I wanted to find, among 9 crystals that contain tantalum, one with a density of 8.13 g/cm³ give or take 0.20 g/cm³. Each candidate was calculated in turn with PBE+D3(BJ) in GPAW 26.7.0. The table below gives the known mean atomic mass of each candidate.

```
candidate    structure  mean atomic mass (u)
Ta2W2Te3Se5       P3m1                   126
Ta2NbTe4Se2         Cm                   125
TaW3Se4S4         P3m1                    98
TaMo3Se2S6        P3m1                    68
TaV2AsS6            Cm                    55
TaWMo2Se8        P-6m2                    99
TaSbH2S6            R3                    50
TaMoS4              Pm                    68
TaTe2             C2/m                   145
```

In earlier results for crystals that contain tantalum, the ones with a higher mean atomic mass mostly had a higher density, which is what I used here.

First I calculated TaV2AsS6 and got 4.90 g/cm³. The value is too low, so Ta2NbTe4Se2 is tried next for its higher mean atomic mass of 125 u. It gives 8.81 g/cm³. With the value too high, the next candidate is TaWMo2Se8, with a lower mean atomic mass (99 u). It yields 8.17 g/cm³. So this crystal is the answer, after three runs.